At which share of As replaced by Sb does the formation energy of Al5As4P (Imm2) reach -0.5102 eV/atom, within 0.0100 eV/atom? To answer this, we ran WC calculations in SIESTA. We only have calculations at 0, 25, 50, 75 and 100 %, so those are the settings to choose from.

Starting at 50 %, we get -0.3426 eV/atom.

This is too high. A single run can't tell us which way to move, so the next run is at 0 %, giving -0.5037 eV/atom.

That is within the tolerance, so the search stops here.